My goal was a lattice parameter a of 3.7737 Å for HfTeS (single layer), within 0.0060 Å, by adjusting the share of Te replaced by Se. I did the calculations in UPET at the PET-MAD-S 1.6 level. Any run I do has to be at one of 0, 25, 50, 75 and 100 %, as no other settings are possible.

At 100 %, the first result was 3.7182 Å.

The value from my first run was too low, and that run had used the last setting available in that direction. That left one side only, so I tried 50 % and got 3.7761 Å. That falls within the tolerance, so I did not need further runs. It took two runs in all.